**A search over the share of N replaced by O for a wanted density of states near the Fermi level of ZrNbN2 (Pmma)**

Target: a density of states near the Fermi level of 0.38 states/eV per atom for ZrNbN2 (Pmma), within 0.01 states/eV per atom, reached by adjusting the share of N replaced by O. Method: PBEsol, in Quantum ESPRESSO 7.5. Within this protocol, a run can be made at each of 0, 6.25, 12.5 and 25 %, and at no setting outside this list.

Run 1 is made at 12.5 %. It gives 0.36 states/eV per atom.

The value lies below the target, and a single point does not tell the direction, so we try 0 % next and obtain 0.40 states/eV per atom.

The last two runs, joined by a straight line, point to roughly 6.2 %. The closest setting that can be used is 6.25 %, and it yields 0.38 states/eV per atom.

This value satisfies the tolerance, so the protocol stops at this point.